Which pressure brings the density of Ba2LaTaO6 (C2/m) to 7.74 g/cm³, within 0.03 g/cm³? PBEsol calculations in the unnamed code are made at several settings to find out. The available settings are limited to 0, 2.5, 5 and 10 GPa.

The run at 2.5 GPa comes first and gives 7.37 g/cm³. It is known that pressure raises the density. The value so far being too low, 5 GPa was chosen next and gave 7.50 g/cm³. By a straight line through the two latest values, the target lies at about 9.6 GPa. At 10 GPa, the nearest setting, the result is 7.74 g/cm³. This meets the target of 7.74 g/cm³ within the tolerance, and the search stops after three runs.